We look for a maximum zone-centre phonon frequency without LO shift of 423.79 cm⁻¹, within 20.00 cm⁻¹, among 14 crystals of space group Pmm2. The maximum zone-centre phonon frequency without LO shift is calculated with PBEsol in the unnamed plane-wave code, one candidate at a time.

We already know the volume per atom of each candidate from earlier calculations:

```
candidate	volume per atom (Å³)
Nb3MoN4	10.3
In2CuAg	18.6
LaTaPb2O6	17.1
GaIn3Sb3N	27.3
Al3InP4	21.6
Sr2TaBiO6	16.6
CdPbSeS	31.2
CdHgSeS	26.7
Zn4SeS3	20.0
PtIrW2	14.9
SrHfTiPbO6	13.2
AlGaPN	15.1
HfTa2NbN4	10.9
VWC2	9.7
```

Earlier results for crystals of space group Pmm2 link the two properties the opposite way: a larger volume per atom mostly comes with a lower maximum zone-centre phonon frequency without LO shift. This holds for crystals of space group Pmm2, and we use it to guide the choice.

First candidate: CdHgSeS. Its maximum zone-centre phonon frequency without LO shift is 251.28 cm⁻¹.

The result is too low. We move to a smaller volume per atom and take Al3InP4 (21.6 Å³). It gives 437.57 cm⁻¹.

The search is over after two runs: this crystal is the one we were looking for.